The task is set for TaNb2VO10 (P-4). At which biaxial strain in the (001) plane does its volume per atom come to 13.27 Å³, within 0.04 Å³? Calculations with PBEsol in Quantum ESPRESSO are used to answer this. Only the settings -3.6, -2.4, -1.2 and 0 % are available for runs.

The search is started at 0 %. The result is 13.55 Å³. The present value is too high. The side to search is set by a known relation: stretching a crystal usually gives it more volume. Accordingly −2.4 % is used. It yields 13.06 Å³. From a linear estimate, the target is expected near −1.4 %. So −1.2 % is used, as the closest setting. The result is 13.29 Å³. This lies within the tolerance of the target. The search is finished after three runs.